## Tuning the entropy at 298 K of Ge (diamond) through the share of Ge replaced by Sn

For Ge (diamond), the share of Ge replaced by Sn is varied until the entropy at 298 K reaches 42.43 J/(K·mol of atoms) within 0.90 J/(K·mol of atoms). Each run is a PET-OMAD-S calculation in UPET 0.3.1. The data set covers 0, 37.5, 50, 87.5 and 100 % and no intermediate settings.

The first run, at 87.5 %, gives 43.98 J/(K·mol of atoms).

Too high so far. A single point cannot tell which way the value moves, so another run is made at 37.5 %, giving 38.60 J/(K·mol of atoms).

Since the results at 37.5 % and 87.5 % bracket the target, 50 % is tried next and gives 39.67 J/(K·mol of atoms).

The search ends without a match. Results for the neighbouring settings 50 % and 87.5 % enclose the target of 42.43 J/(K·mol of atoms), yet both fall outside the tolerance. Of the two, 87.5 % comes closest, at 43.98 J/(K·mol of atoms). Linear interpolation places the target at about 74 %.